**Searching crystals that contain indium for a wanted band gap**

We search 10 crystals that contain indium for a band gap of 4.096 eV, within 0.100 eV, and calculate the band gap for one candidate at a time with HSE06 in the unnamed code. The following table shows the mean nearest-neighbour distance of the candidates, which earlier calculations provide.

```
candidate  structure  mean nearest-neighbour distance (Å)
Li2InBS4         I-4                               2.1309
InCuSe2         R-3m                               2.7162
ScInS2      P6_3/mmc                               2.7314
InAu3         I4/mmm                               2.9493
InAu2Bi        P-6m2                               2.8364
In2S3           C2/m                               2.4849
Al2In3As5        R3m                               2.5390
In2SeS        P4/nmm                               2.7814
InRu2Pb3        Fmmm                               2.8163
LiIn2AgS4        I-4                               2.4760
```

Among crystals that contain indium, a larger mean nearest-neighbour distance mostly goes with a smaller band gap, according to earlier results. This guides which candidate I pick next.

We start with InAu3, whose band gap comes out at 0.000 eV.

Since the last value is too low, the next candidate is Li2InBS4, with a smaller mean nearest-neighbour distance of 2.1309 Å. We obtain 4.144 eV.

The result falls within the tolerance, so this is the crystal the search is after.